# Screening crystals of space group C2 for a target refractive index

Among 9 crystals of space group C2, we seek one with a refractive index of 1.86 (within 0.03). Candidates are calculated singly, with PBEsol in VASP, until one meets this.

For each candidate, the minimum direct gap is already known from previous calculations. These values are collected below.

| candidate | minimum direct gap (eV) |
|---|---|
| K2GeSnO4 | 2.64 |
| TiSi2O6 | 4.32 |
| LuScSi2O7 | 4.85 |
| HfSi2O6 | 5.31 |
| ZrHfSe2S2 | 1.95 |
| ZrSi2O6 | 5.41 |
| Al2Au2SeS3 | 1.86 |
| AlB2BiO6 | 4.44 |
| ScInSi2O7 | 3.59 |

Among crystals of space group C2, a larger minimum direct gap has mostly gone together with a lower refractive index in earlier results, and this is used to choose among the candidates.

First, Al2Au2SeS3 is calculated, giving 2.84. That is too high, so the next candidate is a crystal with a larger minimum direct gap: HfSi2O6, whose minimum direct gap is 5.31 eV. It gives 1.63. The last two results, taken on a straight line, point to a minimum direct gap of about 4.65 eV. We therefore take LuScSi2O7, whose minimum direct gap of 4.85 eV is nearest, and obtain 1.86. This is the crystal that was sought, so the search stops after three runs.